Selection among crystals that contain antimony by effective hole mass

Candidates: 8 crystals that contain antimony. The effective hole mass of each is calculated in turn with LDA in SIESTA until one reaches 0.359 mₑ within 0.050 mₑ. Structural relaxation was done separately, with r2SCAN, prior to these calculations. Known minimum direct gaps of the candidates, from earlier calculations, are as follows.

| candidate | minimum direct gap (eV) |
|---|---|
| Li3SbS4 (I-43m) | 1.69 |
| Al5SbAs4 (Imm2) | 0.90 |
| Na3SbO4 (P-43n) | 2.32 |
| Al2SbAs (Pmm2) | 0.91 |
| K3SbS4 (I-43m) | 2.17 |
| Sr2Ca2BiSbO (I4mm) | 0.96 |
| Al4Ga2Sb5As (Cm) | 0.42 |
| Li3SbO4 (P-43n) | 2.39 |

Earlier results for crystals that contain antimony show that a larger minimum direct gap mostly goes with a larger effective hole mass. This guides the choice among crystals that contain antimony. Starting with Al4Ga2Sb5As, the calculated effective hole mass is 0.120 mₑ. The result is below the target, so the next candidate has a larger minimum direct gap: Al5SbAs4, at 0.90 eV. It gives 0.336 mₑ. This crystal meets the target of 0.359 mₑ within tolerance. The search ends after two runs.